# Finding the shear strain between [11-20] and [1-100] at which RbYO2 (R-3m) reaches a given band gap

Consider RbYO2 (R-3m). Calculations with LDA in CP2K are used to find the shear strain between [11-20] and [1-100] at which its band gap equals 3.390 eV, to within 0.006 eV. The crystal structures used here had been relaxed beforehand with another method, PBEsol. The setting cannot be varied freely here, because results can be obtained at 0, +1.12, +2.25 and +3.38 % and at no other values.

Our first run is made at +2.25 %, and it gives 3.309 eV.

That lies too low, but with only one result we cannot yet tell which way to move. A second run at 0 % gives 3.388 eV.

That is close enough to 3.390 eV to meet the tolerance, and the search is therefore finished.